The task is to find the pressure that brings the mean nearest-neighbour distance of K5Br2N (P4/mmm) to 3.04 Å within 0.01 Å. To this end, calculations were performed with PBE in VASP 6.6.1. The available settings are limited to 0, 0.5, 1 and 2 GPa, and calculations at intermediate values are not possible.

The initial run was made at 0 GPa and produced 3.16 Å.

It is established that pressure usually brings the atoms closer together. Given that the value so far is too high, the next setting to examine is 0.5 GPa, and its result is 3.12 Å.

The last step went in the right direction but not far enough, so the next run was made further on, at 1 GPa. It gave 3.09 Å.

A linear estimate from the last two results places the target at about 1.83 GPa. The run was made at 2 GPa, the closest setting available, and yielded 3.04 Å.

This value agrees with the target of 3.04 Å within the tolerance, and the search ends here.

A summary of every run described above follows, listed in the order in which the runs were completed.

\begin{tabular}{lr}
\hline
pressure (GPa) & mean nearest-neighbour distance (Å) \\
\hline
0 & 3.16 \\
0.5 & 3.12 \\
1 & 3.09 \\
2 & 3.04 \\
\hline
\end{tabular}